The effective electron mass of KFeSe2 (C2/c) depends on the biaxial strain in the (001) plane, and the task is to find the setting at which it equals 3.22 mₑ within 0.01 mₑ. All calculations use r2SCAN in VASP. The calculations are possible at the settings -1.5, -0.75, 0, +0.75 and +1.5 % and at no others.

The search begins at -0.75 %, where the result is 3.07 mₑ. The result so far is too low, but with only one point the direction of change is not yet known. A second run at +0.75 % gives 3.20 mₑ. The direction of the last step was right, but its size was not sufficient. At +1.5 %, further along, the calculation gives 3.26 mₑ. The target of 3.22 mₑ lies between the results for +0.75 % and +1.5 %, which are neighbouring settings, yet neither result falls within the tolerance. The closest is +0.75 %, with 3.20 mₑ. A straight line between the two results reaches the target at about +1.00 %.

Each of the runs mentioned above is listed in the table that follows, in the order of calculation.

| strain (%) | electron mass (mₑ) |
|---|---|
| -0.75 | 3.07 |
| 0.75 | 3.20 |
| 1.5 | 3.26 |